# The pressure at which Pt3TeSe4S (Cm) reaches a given lattice parameter b

The target is a lattice parameter b of 3.7309 Å for Pt3TeSe4S (Cm), within 0.0006 Å. The setting to vary is the pressure. Each run uses LDA in SIESTA 5.4.2. The choice of setting is limited to 0, 1, 2 and 3 GPa.

Start at 0 GPa. The result is 3.7422 Å. The current value is too high. Physics tells us that pressure usually shortens the lattice parameters. This points to 1 GPa, which gives 3.7391 Å. Draw a straight line through the last two results. It meets the target near 3.6 GPa. So the next run is at 3 GPa, which gives 3.7312 Å. This is within the tolerance of the target value. We stop here after three runs.